We want the biaxial strain in the (001) plane at which CdGeH2O4 (Pm) has a strain normal to the plane of 0.766 %, to within 0.080 %. To find it we run PBEsol in GPAW 26.7.0 at several settings. Runs are possible only at -1, -0.5, +0.5 and +1 %.

Our first setting is +0.5 %. It gives -0.377 %.

The current result is too low. It helps to recall that a crystal that is stretched in a plane usually gets thinner across it. Following that, we moved to -0.5 %, with a result of 0.364 %.

The linear estimate from the two latest results is about -1.04 %. At -1 %, the nearest available setting, the result is 0.791 %.

This is close enough to the target of 0.766 %, and the search stops after three runs.